The target is a minimum direct gap of 0.342 eV for ZrTiS4 (P-3m1), with a tolerance of 0.010 eV. The setting to be varied is the biaxial strain in the (0001) plane. All runs use r2SCAN in VASP. The structures used here come from an earlier relaxation with PBE+D3(BJ). Calculations are available only at the following settings: 0, +1, +2 and +3 %.

The search starts at +2 %, which gives 0.374 eV.

This is too high. One run does not show which way to go. A second run is therefore made at +3 %. It gives 0.324 eV. The settings +2 % and +3 % are neighbours, and the target of 0.342 eV lies between their results. Neither result is within the tolerance. The closest is +3 %, with 0.324 eV. A straight line between the two results reaches the target at about +2.6 %.